To find at which biaxial strain in the (0001) plane the volume per atom of Ge2PbSe3 (P-3m1) comes to 24.67 Å³, within 0.03 Å³, we ran calculations with PBE in GPAW. Calculations can be run only at the following settings: -0.8, 0, +0.8 and +1.6 %.

The first run, at +0.8 %, gives 25.13 Å³. With the result too high, the choice of the next setting follows from the fact that stretching a crystal usually gives it more volume. Running 0 % gives 24.90 Å³. The straight line through the last two points crosses the target at about −0.80 %. Running at −0.8 %, the closest available setting, gives 24.67 Å³. That is within the accepted range of the target, so the search finishes here.